This search looked for the thickness of a film with (11-20) faces that brought the minimum direct gap of AlBN2 (P3m1) to 3.69 eV, within 0.03 eV, using HSE06@PBE calculations in GPAW. The crystal structures had been relaxed with PBEsol before these calculations. The calculations could be set up only at the following settings: 4.3, 5.7, 7.1 and 8.6 Å.

At 4.3 Å, the first result was 3.23 eV. The value from the first run, made at the edge of the available settings, was too low. This left settings on one side only. 7.1 Å came next and gave 3.68 eV. That value was close enough to 3.69 eV, and the search stopped there, having taken two runs.